Among 14 crystals of three elements, a crystal with a longitudinal speed of sound of 3.3 km/s ± 0.1 km/s is sought. Candidates are calculated one by one with Stillinger-Weber in LAMMPS 22 Jul 2025.

For all candidates the mean atomic mass is available in advance, as listed below.

```
candidate        mean atomic mass (u)
Hg5Se2S3 (R3m)                    126
Cd2TeS (R3m)                       96
Zn5Cd2Te7 (R3m)                   103
Hg7SeS6 (Imm2)                    120
Cd4HgTe5 (R3m)                    129
Cd6TeSe5 (Cm)                     100
Hg8Te7Se (Pmm2)                   161
ZnCd2Te3 (Imm2)                   112
Zn2TeS (P3m1)                      73
Zn4Te3Se (P3m1)                    90
Cd4TeS3 (P-43m)                    84
Cd5TeSe4 (Imm2)                   101
Zn3TeS2 (I-4m2)                    65
Zn5HgTe6 (Pm)                     108
```

Trend for crystals of three elements from earlier results: higher mean atomic mass, mostly lower longitudinal speed of sound. The search follows this trend.

Cd2TeS is taken first. Result: 3.9 km/s. The result is too high. Hg7SeS6, with a higher mean atomic mass of 120 u, follows and gives 3.5 km/s. A straight line through the last two results puts the target at a mean atomic mass of about 132 u. Of the remaining candidates, Cd4HgTe5 comes nearest (129 u). It gives 3.3 km/s. With a deviation from 3.3 km/s inside the tolerance, this crystal is the one sought.